## Finding the shear strain between [0001] and [11-20] that gives Hf (hcp) a target Fermi velocity

We look for the shear strain between [0001] and [11-20] that brings the Fermi velocity of Hf (hcp) to 4.62 ×10⁵ m/s, with a tolerance of 0.01 ×10⁵ m/s. Each run uses r2SCAN in the unnamed plane-wave code. For this task, you pick your runs from 0, +1.5, +3 and +4.5 % and from nothing else.

The search begins at +3 %, which gives 4.47 ×10⁵ m/s.

This lies too low. To learn which way the value moves, a second run at +4.5 % follows, giving 4.38 ×10⁵ m/s.

The last two runs, joined by a straight line, suggest about +0.5 %. The closest available choice is 0 %, and it yields 4.61 ×10⁵ m/s.

That meets the target within the tolerance. The search ends here, after three runs.